Among 9 crystals of three elements, one with a mean nearest-neighbour distance of 2.63 Å, within 0.04 Å, is sought. Candidates are calculated one at a time with rev-vdW-DF2 in VASP. Known values of mean atomic mass for the candidates:

| candidate | structure | mean atomic mass (u) |
|---|---|---|
| MoTeSe | C2/m | 100.8 |
| GaB3N4 | C2/m | 19.8 |
| GeSnSe2 | Cmc2_1 | 87.3 |
| PdBrCl | R-3m | 73.9 |
| GeTe3O | Cm | 94.3 |
| Ga2Ge3Se6 | R3m | 75.6 |
| WMo3O8 | P-6m2 | 50.0 |
| H2SO4 | P2_12_12_1 | 14.0 |
| MgGeO2 | Cmc2_1 | 32.2 |

In earlier results for crystals of three elements, mean atomic mass and mean nearest-neighbour distance mostly rise together, a higher mean atomic mass coming with a larger mean nearest-neighbour distance. The next candidate is chosen accordingly.

1. First comes PdBrCl, which gives 2.58 Å.
2. The value is too low, so Ga2Ge3Se6 is tried next for its higher mean atomic mass of 75.6 u. It gives 2.60 Å.

This is the crystal that was looked for, and the search ends.